The question is at which strain along a shortest lattice vector under uniaxial stress the maximum zone-centre phonon frequency without LO shift of BN (single layer) reaches 1404.9 cm⁻¹, within 5.0 cm⁻¹. I answered it with PBE calculations in VASP. Keep in mind that I can only compute at -2.4, -1.2, 0, +1.2 and +2.4 %.

I started at 0 % and got 1339.2 cm⁻¹.

That falls short of the target. With only one run the direction is unknown, so I checked +1.2 %, which gives 1323.7 cm⁻¹.

Wrong direction. Going to -1.2 %, on the other side, gives 1373.3 cm⁻¹.

The straight line through the last two results hits the target around -2.7 %. The closest setting is -2.4 %, and that gives 1405.9 cm⁻¹.

That meets the target within the tolerance, after four runs.